**NaNO3 (R-3c): biaxial strain in the (0001) plane required for a target volume per atom**

Search over the biaxial strain in the (0001) plane for NaNO3 (R-3c), target volume per atom 12.517 Å³, tolerance 0.010 Å³. Method PBE+D3(BJ), program SIESTA. Settings that can be run are limited to -0.75, 0, +0.75 and +1.5 %.

Initial setting +0.75 %. Result: 12.593 Å³. So far the value is too high. The next run uses -0.75 %, chosen because stretching a crystal usually gives it more volume. It gives 12.438 Å³. Straight-line estimate: +0.01 %. Next run at the nearest available setting, 0 %. Result 12.511 Å³. The target was 12.517 Å³, and this result is within tolerance. Done.

All runs described above are listed below in the order they were made.

| strain (%) | volume per atom (Å³) |
|---|---|
| 0.75 | 12.593 |
| -0.75 | 12.438 |
| 0 | 12.511 |